The aim was to find the share of In replaced by Al at which the Debye temperature of ScIn2N3 (Cc) reached 562.3 K, within 20.0 K. This was answered with MACE-MPA-0 calculations in MACE 0.3.16. Only the settings 0, 25, 50, 75 and 100 % were available for the runs.

At 50 %, the first run gave 472.2 K.

Too low so far. One run alone could not show the direction, and a second was made at 0 %, with 377.9 K.

A straight line through the last two runs reached the target at about 98 %. The nearest setting available, 100 %, gave 709.7 K.

The results at 50 % and 100 % bracketed the target. A run at 75 %, between them, gave 567.5 K.

This was close enough to 562.3 K, and the search was closed after four runs.

The table below records every run in the order in which it was carried out.

| share replaced (%) | elastic Debye temperature (K) |
|---|---|
| 50 | 472.2 |
| 0 | 377.9 |
| 100 | 709.7 |
| 75 | 567.5 |